**Screening crystals that contain aluminium for a wanted effective electron mass**

Goal: among 9 crystals that contain aluminium, find one with an effective electron mass of 0.21 mₑ (tolerance 0.01 mₑ). Each candidate is calculated separately in VASP at the PBE level. From previous calculations, the band gap of each candidate is listed below.

| candidate | structure | band gap (eV) |
|---|---|---|
| ScAlIn2N4 | I-42m | 1.552 |
| YScAlIn2N5 | Imm2 | 1.505 |
| Al5Ga3Sb8 | Cm | 0.321 |
| Al3GaO6 | R-3 | 4.546 |
| LuAlCdC2 | P-4m2 | 0.586 |
| Al2In4AsP5 | Pm | 0.788 |
| Sc3Al2GaN6 | R3 | 2.699 |
| AlBiO3 | R3c | 2.866 |
| Al6GaBAs8 | P-42m | 0.728 |

Choice of candidate uses a trend from earlier results: among crystals that contain aluminium, those with a larger band gap mostly have a larger effective electron mass.

Beginning with ScAlIn2N4 gives 0.23 mₑ.

To bring the value down, YScAlIn2N5 is chosen (band gap 1.505 eV, smaller). Result: 0.21 mₑ.

That matches. Search done after two runs.